### Strain along [001] under uniaxial stress and the volume per atom of Ti3CoPd2Ge3 (Amm2)

This section asks one question. What strain along [001] under uniaxial stress gives Ti3CoPd2Ge3 (Amm2) a volume per atom of 15.174 Å³, within 0.009 Å³? Runs with PBE in VASP settle it. The available settings are -2, -1, 0, +1 and +2 %. No others can be used.

A first run at −2 % gives 15.086 Å³. The value so far is too low. It is known that stretching a crystal usually gives it more volume. The next run therefore used −1 % and gave 15.130 Å³. A linear estimate from the last two runs points to about 0.0 %. We run the closest setting, 0 %, and get 15.175 Å³. This is close enough to the target of 15.174 Å³. The search stops here.